**Finding the strain along [111] under uniaxial stress that gives SrSnO3 (cubic perovskite) a set minimum direct gap**

At which strain along [111] under uniaxial stress does the minimum direct gap of SrSnO3 (cubic perovskite) come to 2.082 eV, within 0.010 eV? We find out with PBEsol in Quantum ESPRESSO 7.5. We restrict the search to the settings we can compute, which are -2, -1, 0, +1 and +2 %.

We begin with 0 %. This gives 2.174 eV. The result lies too high. A single run cannot show the trend. We test +1 % and get 2.083 eV. This is close enough. We end the search here.